# Biaxial strain in the (001) plane and the density of TiNb3O8 (Immm)

At which biaxial strain in the (001) plane does TiNb3O8 (Immm) reach a density of 5.72 g/cm³, to within 0.01 g/cm³? This is settled by PBEsol calculations run in VASP. Available settings for the runs: -3, -2, -1 and 0 %, and no others.

A first run is made at 0 % and gives 5.54 g/cm³. Current result is too low, and stretching a crystal usually lowers its density. That points to −1 %, which comes out at 5.63 g/cm³. From the last two runs, a linear estimate gives roughly −2.0 %. The closest setting that can be run is −2 %, and it yields 5.72 g/cm³. That is within tolerance, so the search stops here.